**Matching a set band gap within crystals of space group I4_1md**

Among 9 crystals of space group I4_1md, one with a band gap within 0.100 eV of 3.253 eV is sought. Calculations with WC in GPAW are run for one candidate at a time. The geometries come from an earlier relaxation with r2SCAN. The following table lists the known mean atomic mass of each candidate.

```
candidate,mean atomic mass (u)
HfSiO4,45.10
NbAs,83.91
In2Se3,93.31
Ga2TeS2,66.23
TaAs,127.94
WAs,129.38
Al2Se3,58.18
Ga2Se3,75.27
Ga2TeSe2,85.00
```

Guided by earlier results for crystals of space group I4_1md, the search assumes that a higher mean atomic mass mostly means a smaller band gap.

The first candidate is In2Se3, and its band gap comes out as 1.312 eV.

Since the value is below the target, a candidate with a lower mean atomic mass is chosen: HfSiO4, at 45.10 u. Its result is 3.287 eV.

With this result, the search has found its crystal.